**Screening crystals that contain zinc by band gap**

The question is which of 9 crystals that contain zinc has a band gap of 3.85 eV, to within 0.10 eV. The band gap is calculated for one candidate at a time with GPAW 26.7.0 at the HSE06@PBE level. Structural relaxation had been carried out in advance with LDA. For each candidate, the mean atomic mass is available beforehand, as shown below.

```
candidate      structure  mean atomic mass (u)
ZnSnP2            Pmn2_1                 61.51
MgZn3O4             P3m1                 35.56
ZnCd3Se4              Cm                 89.81
ZnSiN2               R3m                 30.37
MgZn3O4               Pm                 35.56
Mg4ZnCdO6           P2/m                 30.92
MgZn2S3             Imm2                 41.87
Mg3ZnS4             P3m1                 33.32
Zn8Cd2Te5Se4S         Pm                 86.69
```

Earlier results for crystals that contain zinc show that those with a higher mean atomic mass mostly have a smaller band gap, and this guides the choice of candidate.

1. We begin with ZnCd3Se4, which gives 1.58 eV.
2. To raise the result, a candidate with a lower mean atomic mass is needed, and MgZn2S3 (41.87 u) is calculated next, giving 3.84 eV.

The target of 3.85 eV is matched to within the tolerance, and the search among the crystals stops here.